To identify the strain along [010] under uniaxial stress giving a density of 5.38 g/cm³ (tolerance 0.01 g/cm³) for AlIn5As6 (Cm), we performed PET-OMAD-S calculations in UPET 0.3.1 at several settings. Runs are available at -2, -1, 0, +1 and +2 % and at no other settings.

At 0 %, the calculated value is 5.33 g/cm³. Given that stretching a crystal usually lowers its density, and that the value found so far is too low, the search continues at -1 %. The result there is 5.35 g/cm³.

A linear estimate based on the last two points places the target near -2.5 %. We therefore ran at -2 %, the closest setting available, and obtained 5.38 g/cm³. This meets the target within the tolerance, and the search is therefore complete.

All runs described above are summarised below, in the order in which they were performed.

```
strain (%)  density (g/cm³)
0                      5.33
-1                     5.35
-2                     5.38
```